We want to find, among 12 films that contain silicon, one whose work function is 4.644 eV to within 0.040 eV. Each candidate is calculated in turn with PBE in VASP. From previous calculations we already know the mean nearest-neighbour distance of each candidate. These values are listed here.

```
candidate        crystal structure                     film  mean nearest-neighbour distance (Å)
HfTiSi2(010)                Pmc2_1                   10.3 Å                                2.516
CoPdSiGe(110)                 P4mm                    4.6 Å                                2.343
PdPtSi2(100)                Pmn2_1                    3.6 Å                                2.433
CoNi2Si6(100)               I4/mmm                    3.8 Å                                2.278
ZrSi2(001)                    Cmcm                    5.5 Å                                2.543
TiSi2(010)                    Fddd                    6.2 Å                                2.523
NiPtSi2(100)                Pmn2_1                   10.6 Å                                2.328
Ni2PtSi3(111)                    –  13 Å, Pt at the surface                                2.279
SrSi(100)                     Cmcm                    7.2 Å                                2.858
ZrTiPt2Si2(100)             Pmn2_1                    3.9 Å                                2.549
NiRuSi4(100)                  C2/m                   12.5 Å                                2.341
NbMoSi4(100)                  Cmmm                    6.9 Å                                2.587
```

Among films that contain silicon, a larger mean nearest-neighbour distance has mostly gone together with a smaller work function in earlier results. We use this to choose the next candidate. A first calculation for CoPdSiGe(110) gives a work function of 4.802 eV. The target lies below this value. The next crystal should have a larger mean nearest-neighbour distance, and PdPtSi2(100), at 2.433 Å, is chosen. Its result is 4.931 eV. Contrary to the rule of thumb, PdPtSi2(100) takes us further from the target, which shows that the mean nearest-neighbour distance alone does not decide the outcome. We carry on from here. Because the result is too high, we choose TiSi2(010) next, whose mean nearest-neighbour distance of 2.523 Å is larger. Its value is 4.672 eV. With this result the search is complete, as this crystal is the one we set out to find.